**Reaching a chosen formation energy in YInAg4 (F-43m) by adjusting the share of Ag replaced by Au**

This work finds, by LDA calculations with VASP, the share of Ag replaced by Au for which the formation energy of YInAg4 (F-43m) equals -0.3790 eV/atom to within 0.0100 eV/atom. The accessible settings are limited to 0, 25, 50, 75 and 100 %.

At 0 %, the initial calculation yields -0.2879 eV/atom.

Starting from the outermost setting produced a result that was too high. This leaves one side of the range, and 50 % is tried next, giving -0.4121 eV/atom.

The linear estimate from the last two runs is about 37 %. At 25 %, nearest to it, the result is -0.3577 eV/atom.

Although the target of -0.3790 eV/atom falls between the results for 25 % and 50 %, neither neighbouring setting is within the tolerance. The nearest result, -0.3577 eV/atom, comes from 25 %. Interpolating linearly gives an estimate of about 35 %.